Which of 11 crystals of space group I-42m reaches a formation energy of -2.41 eV/atom within 0.10 eV/atom? We answer this by calculating each candidate in turn with r2SCAN in the unnamed code.

Previous calculations supply the mean nearest-neighbour distance for each candidate, listed here.

```
candidate	mean nearest-neighbour distance (Å)
CdAg2SiSe4	2.43
LaAl2FeO6	1.96
AlCd2AgSe4	2.50
Al4GeSb2Se	2.53
ZrZnCu2Se4	2.45
Zn2AlAgO4	1.89
Ga2TlCuTe4	2.69
CaBe3O4	1.74
Cu2HgSnS4	2.36
MgAg2SnSe4	2.59
SrCaSn2O6	2.14
```

Among crystals of space group I-42m, a larger mean nearest-neighbour distance mostly goes with a higher formation energy, according to earlier results. The search uses this to pick the next candidate. The search starts with MgAg2SnSe4 and yields -0.58 eV/atom. The result exceeds the target. We therefore pick LaAl2FeO6, whose mean nearest-neighbour distance is smaller at 1.96 Å, and obtain -2.85 eV/atom. From a linear estimate, the target lies at a mean nearest-neighbour distance of about 2.08 Å. Among the candidates left, SrCaSn2O6 is closest with 2.14 Å, giving -2.45 eV/atom. The search therefore ends with this crystal after three runs.